To find which of 12 crystals that contain lithium reaches a band gap of 3.807 eV (within 0.200 eV), I ran LDA in the unnamed plane-wave code on one candidate after another.

Here is the volume per atom for each candidate, taken from earlier calculations:

```
candidate  structure  volume per atom (Å³)
LiMn2O4       spinel                 8.960
Li3Sb       P6_3/mmc                18.305
LiAuSb      P4_2/mmc                21.000
LiNO3           R-3c                 8.709
LiFeSeS         P3m1                17.071
Li2BiAsO6       P4/m                10.692
LiAlO2      P6_3/mmc                 9.457
LiZn          P4/mmm                13.084
LiInO2      P6_3/mmc                13.030
LiGaO2      P6_3/mmc                10.436
Li8SiO6       P6_3cm                 8.453
LiAg2           P2/m                15.004
```

Earlier results for crystals that contain lithium suggest that the band gap is mostly smaller when the volume per atom is larger. That guided my choice. The first run, on LiMn2O4, gives 0.000 eV. To bring the value up, Li8SiO6 is chosen for its smaller volume per atom (8.453 Å³). Result: 4.908 eV. Since the value is too high, the next choice is LiNO3, whose volume per atom is larger at 8.709 Å³. The result is 3.120 eV. So the search ends without a result this time. Given what I've computed and the rule I followed, a volume per atom between 8.453 Å³ and 8.709 Å³ is what I'd need, but there's no untried candidate left in that range. The value that came closest was that of LiNO3, 3.120 eV, and that was after three runs.